**Search over share of Ga replaced by Al for the formation energy of Ga3Sb3As4P2 (Cm)**

The aim is the share of Ga replaced by Al at which Ga3Sb3As4P2 (Cm) has a formation energy of -0.062 eV/atom, within 0.003 eV/atom. Runs with PBEsol in VASP are used to find it. Runs are available only at 0, 33.3, 66.7 and 100 %.

The run at 100 % comes first and gives -0.124 eV/atom. Run one, at the end of the available range, fell short of the target. This left settings on a single side only. The next choice was 66.7 %, with a result of -0.101 eV/atom. A straight line through the last two runs reaches the target at about 10 %. The nearest available setting, 0 %, gives -0.061 eV/atom. This meets the target of -0.062 eV/atom within the tolerance, and the search stops after three runs.